The target is an ionisation energy of 7.2 eV, with a tolerance of 0.1 eV. There are 15 films with (11-20) faces to choose from. We calculate them one at a time, with r2SCAN in VASP 6.6.1. Before these calculations, the structures were relaxed. The method used for that step was PBEsol.

For each candidate, the band gap has been calculated before. These values are collected below.

```
candidate	crystal structure	film	band gap (eV)
Si3SnC4(11-20)	P3m1	8.0 Å	0.7
MgGaInO4(11-20)	R3m	6.7 Å	2.3
NbSi2C3(11-20)	P3m1	6.3 Å	0.2
Si3Sn(11-20)	R3m	8.1 Å, H-capped	1.4
NaSnN(11-20)	P6_3mc	6.6 Å	0.9
YScAlN3(11-20)	P3m1	6.4 Å	1.8
Al2PN(11-20)	P3m1	5.2 Å	1.9
Ga3AsP2(11-20)	P3m1	3.9 Å	2.0
GaInSb2(11-20)	P3m1	8.9 Å	1.1
La2MgHfSeO5(11-20)	–	11 Å, Se at the surface	3.1
SrZn2SbAs(11-20)	P3m1	8.7 Å	1.1
Al5AsP2N2(11-20)	R3m	3.6 Å	2.2
SrCa4S5(11-20)	R-3m	6.1 Å	1.9
MgCd3Te2S2(11-20)	R3m	8.7 Å	2.0
AgBr(11-20)	wurtzite	8.7 Å	2.1
```

The band gap is a good guide here. For films with (11-20) faces, earlier results show that a larger band gap mostly means a higher ionisation energy. We choose candidates with this in mind.

The first candidate is Al2PN(11-20). Its ionisation energy comes out as 5.6 eV. The result is below what we want. We turn to MgGaInO4(11-20), which has a larger band gap of 2.3 eV. Its calculation gives 6.3 eV. A linear estimate from the last two results places the target near a band gap of 2.8 eV. The closest remaining candidate is La2MgHfSeO5(11-20), at 3.1 eV, giving 7.1 eV. So this crystal matches the target of 7.2 eV. We can stop the search now.